WMoSe4 (P-6m2): finding the biaxial strain in the (0001) plane that gives the wanted mean nearest-neighbour distance

Which biaxial strain in the (0001) plane brings the mean nearest-neighbour distance of WMoSe4 (P-6m2) to 2.5391 Å, give or take 0.0005 Å? The calculations below, done with PBE+D3(BJ) in GPAW, settle it. As for the grid, it covers 0, +0.5, +1 and +1.5 % and nothing in between, since no other settings could be run.

The first run, at 0 %, gives 2.5297 Å. Here the physics helps: stretching a crystal usually moves its atoms apart. With the current value too low, the search moves to +1 %, giving 2.5361 Å. Based on a straight line through the previous two runs, about +1.47 % should do it. Running at +1.5 %, the nearest option, gives 2.5394 Å. With that, the target is met within tolerance and no further runs are needed.

The full list of runs, kept in the order they were carried out, is below.

```
strain (%)	mean nearest-neighbour distance (Å)
0	2.5297
1	2.5361
1.5	2.5394
```